# Finding the shear strain between [110] and [001] that gives TiTaRu2 (P4/mmm) a target mean nearest-neighbour distance

At what shear strain between [110] and [001] does the mean nearest-neighbour distance of TiTaRu2 (P4/mmm) come to 2.685 Å, within 0.002 Å? To find out, we ran r2SCAN calculations in VASP at several settings. Runs are only possible at the following settings: 0, +1.5, +3 and +4.5 %.

At +3 %, the first calculation yields 2.672 Å.

Because the result is too low and the trend is not yet known, a second calculation follows at +4.5 %, with 2.659 Å.

Fitting a straight line through the two most recent results gives about +1.5 %, and the nearest setting, +1.5 %, yields 2.686 Å.

That is close enough to the target of 2.685 Å, and no further runs are needed.